The goal is an effective hole mass of 0.34 mₑ for Mg2Cd2HgTe5 (C2), give or take 0.01 mₑ. The question is what share of Te replaced by Se gets there. We use r2SCAN calculations in GPAW to find out. Runs were possible at a fixed set of settings only. These were 0, 40, 60, 80 and 100 %.

The search begins at 0 %, with a result of 0.29 mₑ. A value that is too low at an end of the range leaves just one direction to go. So the search moves to 60 %. This run gives 0.32 mₑ. Fitting a straight line to the last two runs gives about 100 %. So the next run is at 100 %. It gives 0.41 mₑ. The target lies between the results at 60 % and 100 %. So we try 80 %, which lies in between. It gives 0.35 mₑ. That meets the target of 0.34 mₑ, so the search is over. The runs suggest, by interpolation, that 0.34 mₑ itself is reached at about 73.3 %.